# How to pick, from crystals that contain arsenic, a crystal with a given volume per atom

This search asks which of 13 crystals that contain arsenic reaches a volume per atom of 23.875 Å³, with a tolerance of 0.600 Å³. The calculations use r2SCAN in VASP 6.6.1 and treat the candidates one by one. For each candidate the mean atomic mass is known in advance, as the following table shows.

| candidate | structure | mean atomic mass (u) |
|---|---|---|
| CsAsBr4 | Cmmm | 87.9 |
| RuSbAs | Pmn2_1 | 99.3 |
| In2AsP | Cm | 83.9 |
| Ga4AsP3 | I-42m | 55.8 |
| In4As3P | Cm | 89.4 |
| B5SbAs4 | R3m | 47.5 |
| B5SbAsP3 | R3m | 34.4 |
| AlBAs2 | I2_12_12_1 | 46.9 |
| Ga3B2SbAs3N3 | P31m | 51.6 |
| AlIn6As7 | Cm | 88.6 |
| GaIn5Sb3As3 | Cm | 102.8 |
| AlInAsP | Pm | 61.9 |
| Li3LaAsP | P3m1 | 44.3 |

We can let earlier results guide the search. Among crystals that contain arsenic, those with a higher mean atomic mass have mostly also shown a larger volume per atom.

Our first choice is AlBAs2. Its volume per atom turns out to be 17.975 Å³. The result is too low. Following our rule, we turn to AlInAsP, which has a higher mean atomic mass of 61.9 u, and obtain 24.177 Å³. That is close enough to 23.875 Å³, which makes this crystal the one we wanted. We needed two runs to find it.